**Target density of GeC (R-3m) and the corresponding share of Ge replaced by Sn**

For GeC (R-3m), the share of Ge replaced by Sn that brings the density to 6.227 g/cm³ within 0.040 g/cm³ was sought through calculations with PET-OMat-S in UPET 0.3.1. Calculations can be performed only at the following settings: 0, 25, 50, 75 and 100 %.

Initially, a value of 5.591 g/cm³ was obtained at 0 %.

Since the first run, at the outermost setting, gave too low a value, only one direction was left open. Accordingly, 25 % was examined next, and 5.844 g/cm³ was obtained.

The direction proved correct but the step too small, and a further run at 50 % gave 6.094 g/cm³.

By a linear estimate, the target is reached at about 63 %. The run at the nearest setting, 75 %, yielded 6.233 g/cm³.

The value agrees with the target of 6.227 g/cm³ within the tolerance, and the search was therefore stopped after four runs.